The question considered here is which pressure brings the lattice parameter a of RuO4 (C2/c) to 8.8829 Å, to within 0.0300 Å. It is answered by calculations in VASP with rev-vdW-DF2. Runs were possible at 0, 1.5, 3 and 6 GPa only, and the discussion below is confined to these settings.

The search begins at 0 GPa, where the result is 9.2674 Å.

At 1.5 GPa, the calculation gives 9.0273 Å. This setting was selected because the preceding value was too high and because pressure usually shortens the lattice parameters.

Drawing a straight line through the two most recent results, the target would be met at approximately 2.4 GPa. The calculation is therefore made at 3 GPa, the nearest available setting, and gives 8.8760 Å.

The result agrees with the target of 8.8829 Å to within the tolerance, so no further runs are required.